Finding a target minimum direct gap among crystals that contain bismuth

Question: which of 11 crystals that contain bismuth has a minimum direct gap of 3.40 eV, within 0.10 eV? Minimum direct gap was calculated one candidate at a time with r2SCAN+D4 in VASP.

For reference, here is the mean nearest-neighbour distance of every candidate, taken from earlier calculations:

| candidate | mean nearest-neighbour distance (Å) |
|---|---|
| AlBiO3 (R3c) | 1.96 |
| InBiS3 (R3m) | 2.66 |
| BiTeI (P6_3mc) | 3.12 |
| Bi2SO2 (I4/mmm) | 2.48 |
| Zn3Bi2S2Cl8 (C2/m) | 2.54 |
| BiCl (C2/m) | 2.83 |
| Bi2Se3 (R-3m) | 2.90 |
| InBiSe3 (R3m) | 2.79 |
| BiSbTe2Se (R3m) | 3.02 |
| Cd3Bi2S2Cl8 (C2/m) | 2.60 |
| Bi2Te3 (R-3m) | 3.10 |

Previous results for crystals that contain bismuth say that a larger mean nearest-neighbour distance mostly means a smaller minimum direct gap, at least within this group. The search relies on that.

BiSbTe2Se first: 0.39 eV. That is below target. Next is AlBiO3, with a smaller mean nearest-neighbour distance of 1.96 Å. Result: 3.44 eV. That is close enough to 3.40 eV to be within the tolerance, so this crystal is the one sought.